This section searches 11 crystals of two elements for one whose band gap equals 0.6 eV, allowing a deviation of 0.1 eV. Each candidate is calculated separately in VASP 6.6.1 with RS-DDH. Structural relaxation had been carried out beforehand with r2SCAN+D3(BJ), and the resulting structures were used without further change.

For all candidates, the mean atomic mass is known in advance and is given below.

| candidate | mean atomic mass (u) |
|---|---|
| ZrS2 (R-3m) | 52 |
| AlSe (P6_3mc) | 53 |
| InSe (P6_3mc) | 97 |
| SiS2 (P4_2/nmc) | 31 |
| HgSe (P3_221) | 140 |
| SnO (Pmn2_1) | 67 |
| GaSe (P6_3mc) | 74 |
| CdSe (P3_221) | 96 |
| InSe (P-6m2) | 97 |
| Bi2Te3 (R-3m) | 160 |
| SnS2 (CdI2 type) | 61 |

Earlier results for crystals of two elements show that those with a higher mean atomic mass mostly have a smaller band gap. This tendency guides the choice of candidates here.

1. Starting with SnS2, the calculated band gap is 2.3 eV.
2. Since the result exceeds the target, the next candidate is chosen with a higher mean atomic mass. This is Bi2Te3, with a mean atomic mass of 160 u, and its calculation yields 0.6 eV.

The deviation from the target lies within the tolerance. This crystal is accordingly the one sought, found after two runs.